Which of 12 crystals that contain platinum has a density of states near the Fermi level of 0.480 states/eV per atom? A deviation of up to 0.040 states/eV per atom is accepted. The density of states near the Fermi level is computed with r2SCAN+SOC in the unnamed code, for one crystal after another. The calculations start from structures that had already been relaxed with r2SCAN. The table below gives the known mean atomic mass of each candidate.

| candidate | mean atomic mass (u) |
|---|---|
| Pt9Mo (P-6m2) | 185.17 |
| Pt6RhIr (P-6m2) | 183.20 |
| CoPtO2 (R-3m) | 71.50 |
| Cu2Pt (I4/mmm) | 107.39 |
| Sr2LiPt (R3m) | 94.32 |
| YPt2Ge2 (P4/nmm) | 124.87 |
| Al2Pt (antifluorite) | 83.01 |
| Sr2AgPt (R3m) | 119.55 |
| NbPtMo2 (P4_2/mmc) | 119.97 |
| ScInPdPt (F-43m) | 115.32 |
| MgPd2Pt5 (I4/mmm) | 151.57 |
| PdPtSiGe (Pmc2_1) | 100.55 |

The choice of candidates is guided by earlier results for crystals that contain platinum. In these, the density of states near the Fermi level is mostly higher when the mean atomic mass is higher.

1. Candidate one is Cu2Pt. It yields 0.379 states/eV per atom.
2. The target is higher than this result. The next choice is ScInPdPt, whose mean atomic mass is higher, at 115.32 u. It gives 0.455 states/eV per atom.

This is the crystal the search was looking for. It was found after two runs.